Search for a chosen effective electron mass among crystals that contain magnesium

The search looks among 9 crystals that contain magnesium for one with an effective electron mass of 0.19 mₑ, within 0.01 mₑ. Each candidate is calculated in turn with WC in SIESTA 5.4.2. The crystal structures had been relaxed with PBEsol before these calculations.

The following table shows the band gap for each candidate, taken from earlier calculations.

| candidate | structure | band gap (eV) |
|---|---|---|
| MgZn2CdO4 | P3m1 | 0.514 |
| MgZn4O5 | I-4m2 | 1.157 |
| MgScGaO4 | R3m | 3.199 |
| Mg2SiO4 | spinel | 4.847 |
| MgSiO3 | C2/m | 4.417 |
| Mg2PI | R3m | 1.117 |
| MgGa4CdO8 | R3m | 1.377 |
| MgCd4Te2Se3 | R3m | 0.404 |
| MgSiN2 | Pna2_1 | 4.150 |

Earlier results for crystals that contain magnesium show that those with a larger band gap mostly have a larger effective electron mass. This trend guided the choice of candidates. The search starts with MgCd4Te2Se3. The result is 0.07 mₑ. This is too low. A crystal with a larger band gap is next. This is MgGa4CdO8, with a band gap of 1.377 eV. It gives 0.21 mₑ. A linear estimate from the last two results gives a band gap of about 1.238 eV. The closest remaining crystal is MgZn4O5, at 1.157 eV. Its result is 0.19 mₑ. This crystal is therefore the one sought.